## The biaxial strain in the (110) plane needed for a chosen volume per atom in PbTe (rock salt)

For PbTe (rock salt), which biaxial strain in the (110) plane brings the volume per atom to 35.098 Å³, within 0.040 Å³? We calculate it with PBE, using Quantum ESPRESSO. Only -1.5, -1, -0.5 and 0 % are possible settings for a run here.

At -1 % the result is 34.864 Å³. The current value is too low, and stretching a crystal usually gives it more volume. So the next run uses 0 %. The result is 35.331 Å³. A linear estimate through the last two runs points to about -0.50 %. We run the nearest setting, -0.5 %, and obtain 35.096 Å³. This is close enough to 35.098 Å³, within the tolerance. The search ends after three runs.